Calculations with r2SCAN in VASP 6.6.1 locate the biaxial strain in the (001) plane that brings the volume per atom of Si3GeO8 (P-4) to 15.328 Å³, within 0.020 Å³. Values exist only at 0, +0.5, +1 and +1.5 %, with no intermediate settings.

At 0 % the result is 15.101 Å³. The result is too low, and because stretching a crystal usually gives it more volume, the correction points toward +0.5 %. The run there gives 15.212 Å³. By a straight line through the two latest runs, the target lies at about +1.02 %, so +1 % is next, giving 15.328 Å³. This is within the tolerance of the target, and the search ends.